Searching films that contain tin for a target surface energy

We search 12 films that contain tin for one with a surface energy of 1.30 J/m², within 0.05 J/m². Each candidate is calculated in turn with PET-OMat-S in UPET.

Earlier calculations give the mean nearest-neighbour distance for every candidate, as listed here.

```
candidate,crystal structure,film,mean nearest-neighbour distance (Å)
Ni3Sn(10-10),P6_3/mmc,13.6 Å,2.53
Cs2SnI6(111),Fm-3m,20.9 Å,3.19
NbCoSn(110),half-Heusler,10.4 Å,2.51
Mg2AgSn2(001),I4_1/amd,5.2 Å,2.85
SnSb(001),rock salt,15.5 Å,3.02
CdSn2Te3(10-10),P-3m1,15.5 Å,2.99
SiGe3SnPb2C(010),Amm2,16.6 Å,2.38
Au9HgSn2(100),C2,13.1 Å,2.83
Ti3Sn(10-10),P6_3/mmc,10.1 Å,2.81
Ni3Sn2Sb2(001),C2/m,15.4 Å,2.58
Na2LiSn(10-10),P6_3/mmc,13.0 Å,2.97
AuSn2Sb2(100),Aea2,9.9 Å,2.78
```

Earlier work on films that contain tin shows that their surface energies mostly fall as their mean nearest-neighbour distances grow, so the mean nearest-neighbour distance of a candidate is a fair guide to its surface energy.

1. We start with SnSb(001), which gives 0.23 J/m².
2. That falls short. A crystal with a smaller mean nearest-neighbour distance is next, namely Ni3Sn(10-10) at 2.53 Å, giving 1.32 J/m².

This crystal meets the target of 1.30 J/m², so the search stops after two runs.